# The transverse speed of sound across crystals with the zinc-blende structure and the search for a target value

The study searches 9 crystals with the zinc-blende structure for one with a transverse speed of sound of 1.97 km/s, within 0.20 km/s. We compute the transverse speed of sound for one candidate after another, using optB86b-vdW in VASP 6.6.1. From earlier calculations, the mean nearest-neighbour distance of each candidate is known:

```
candidate  mean nearest-neighbour distance (Å)
GaSb                                      2.67
InSb                                      2.85
SiC                                       1.89
AlP                                       2.38
SiGe                                      2.42
InN                                       2.17
AlN                                       1.90
ScN                                       2.11
CdTe                                      2.84
```

Among crystals with the zinc-blende structure, a larger mean nearest-neighbour distance mostly goes with a lower transverse speed of sound, according to earlier results. The search uses this to pick the next candidate.

1. Our first calculation, on SiC, returns 7.63 km/s.
2. Too high. The next candidate, InSb, has a larger mean nearest-neighbour distance (2.85 Å) and yields 1.84 km/s.

This crystal meets 1.97 km/s, and the search concludes.